Calculations with PBE in SIESTA are used to establish the biaxial strain in the (0001) plane that gives Lu (hcp) a density of 9.85 g/cm³, to within 0.02 g/cm³. The available settings are restricted to 0, +1, +2 and +3 %.

Starting at 0 %, the calculation yields 10.01 g/cm³.

So far the value is too high. It is known that stretching a crystal usually lowers its density, and the search is therefore moved to +2 %, where 9.71 g/cm³ results.

The last two runs, joined by a straight line, put the target at roughly +1.1 %. The run is made at +1 %, the nearest available setting, and gives 9.86 g/cm³.

With this result inside the tolerance, the search is complete after three runs.